Among crystals of space group I-4, a crystal with a given maximum zone-centre phonon frequency without LO shift

Among 12 crystals of space group I-4, the aim is to find one with a maximum zone-centre phonon frequency without LO shift of 274.2 cm⁻¹, within 30.0 cm⁻¹, by calculating the maximum zone-centre phonon frequency without LO shift with PET-OMat-S in UPET 0.3.1 for one candidate after another. For every candidate the mean atomic mass is already known, as listed below.

| candidate | mean atomic mass (u) |
|---|---|
| LiCdAgSiSe4 | 71.40 |
| Zn4SiSnO8 | 38.31 |
| LiFeAsO4 | 28.81 |
| CaLa4ZnSe8 | 92.35 |
| ZnAl2Se4 | 62.18 |
| AlGaAu2S4 | 77.36 |
| WMoPb2O8 | 68.52 |
| KGe2BiP4 | 64.65 |
| GaCu2BiSe4 | 90.21 |
| MgSi2GeN4 | 26.14 |
| Si9Ge | 32.54 |
| In2AgAuS4 | 82.84 |

Since earlier results for crystals of space group I-4 show a higher mean atomic mass mostly going with a lower maximum zone-centre phonon frequency without LO shift, the candidates are chosen accordingly. First comes GaCu2BiSe4, with a maximum zone-centre phonon frequency without LO shift of 210.0 cm⁻¹. That is too low, so a crystal with a lower mean atomic mass comes next: In2AgAuS4, whose mean atomic mass is 82.84 u. It gives 293.8 cm⁻¹. The crystal thus meets the target within the tolerance, and the search ended.